Which of these 10 crystals of three elements has a band gap of 4.549 eV, within 0.200 eV? To find out, I calculate the band gap for one candidate at a time with GLLB-SC in GPAW 26.7.0. Before these calculations, the structures had been relaxed with PBEsol.

Below, each candidate is listed with its mean atomic mass, which was known beforehand.

| candidate | structure | mean atomic mass (u) |
|---|---|---|
| CsGaSe3 | P2_1/c | 88 |
| ZrHf3S8 | I-42m | 74 |
| Ca2BrN | R-3m | 44 |
| GaInN2 | C2/m | 53 |
| Sr2PCl | R-3m | 60 |
| NaSi2N3 | Cmc2_1 | 20 |
| Al2CdS4 | spinel | 42 |
| Si3GeO8 | P3 | 24 |
| SrCaS2 | P4/mmm | 48 |
| CaTiO3 | Pnma | 27 |

Among crystals of three elements, a higher mean atomic mass has mostly gone with a smaller band gap in earlier results. That helped decide which candidate to try.

1. Starting with Sr2PCl, the result was 3.233 eV.
2. That is too low, so the next candidate has a lower mean atomic mass: SrCaS2, with 48 u. It gave 4.714 eV.

That matches the target of 4.549 eV within the tolerance, so this is the crystal I was looking for. It took two runs to find it.